I am looking for a crystal among 12 crystals that contain zinc whose band gap is 3.3 eV, within 0.1 eV. Each candidate is calculated in turn with HSE06@PBE in GPAW. The crystal structures had been relaxed with r2SCAN before these calculations.

Each candidate's mean atomic mass is already available and appears in the table below.

| candidate | structure | mean atomic mass (u) |
|---|---|---|
| ZnAg2SiO4 | Pc | 46.7 |
| CaZnF4 | P4/mmm | 30.2 |
| Li2ZnSnS4 | Pc | 40.8 |
| Mg3Zn2CdO6 | Cm | 34.3 |
| Zn2Pb2SeS3 | P3m1 | 90.0 |
| MgZnCdTeSe2 | Cmc2_1 | 81.3 |
| Zn3P2 | Ia-3 | 51.6 |
| Mg3Zn2Cd5Se4S6 | P1 | 63.7 |
| ZnAl2SnN4 | Pm | 36.8 |
| ZnPbTeSe | P3m1 | 119.8 |
| Zn3TeSe2 | P6_3mc | 80.3 |
| MgZnIn4O8 | F-43m | 48.4 |

The choice is guided by earlier results for crystals that contain zinc. In these, crystals with a higher mean atomic mass mostly have a smaller band gap.

First candidate: ZnAg2SiO4, with a band gap of 2.1 eV. Below target. The next choice is CaZnF4, with a lower mean atomic mass of 30.2 u, giving 6.6 eV. The last two results, on a straight line, call for a mean atomic mass near 42.3 u. Li2ZnSnS4 comes closest with 40.8 u and gives 3.3 eV. So this is the crystal that fits the target of 3.3 eV. The search ends after three runs.